A screen of crystals of space group P3m1 by elastic constant C33

The target is an elastic constant C33 of 133.4 GPa, within 9.0 GPa. There are 10 crystals of space group P3m1 to choose from. Candidates are calculated one by one, using PET-MAD-S 1.6 in UPET 0.3.1. We start from known values. Earlier calculations give the mean nearest-neighbour distance of all candidates, listed here.

| candidate | mean nearest-neighbour distance (Å) |
|---|---|
| Ga5In3P8 | 2.4042 |
| Al3B3PN5 | 1.7013 |
| Si4Ge7Sn | 2.4335 |
| Zn5HgTe5S | 2.5906 |
| TaW2MoN4 | 2.1597 |
| SiGe11 | 2.4458 |
| Al4SbAs3 | 2.4896 |
| ScAl2GaN4 | 1.9246 |
| Zn2Cd3HgTe6 | 2.7441 |
| NbSi2Ge2C | 2.1784 |

For crystals of space group P3m1, earlier results link two properties. When the mean nearest-neighbour distance is larger, the elastic constant C33 is mostly lower. The search follows this trend.

The first candidate is Zn5HgTe5S. Its elastic constant C33 comes out at 98.8 GPa. Too low. The next candidate needs a smaller mean nearest-neighbour distance. That is Al4SbAs3, at 2.4896 Å. Its result is 138.1 GPa. This crystal meets the target of 133.4 GPa. The search is complete.